Using r2SCAN in VASP, I searched for the pressure at which the calculated mean nearest-neighbour distance of CsAu (CsCl type) equals 3.40 Å to within 0.01 Å. Calculations can be carried out only at the following settings: 0, 2, 4, 6 and 8 GPa.

I began at 4 GPa and obtained 3.49 Å. The value obtained so far was too high. Since pressure usually brings the atoms closer together, I chose 8 GPa as the next setting, which gave 3.38 Å. Because the target lies between what I obtained at 4 GPa and at 8 GPa, the intermediate setting 6 GPa came next, giving 3.43 Å. For the adjacent settings 6 GPa and 8 GPa, the results enclose 3.40 Å but remain outside the tolerance. I found the closest agreement for 8 GPa, with 3.38 Å. Linear interpolation between 6 GPa and 8 GPa suggests that the target corresponds to about 7.2 GPa.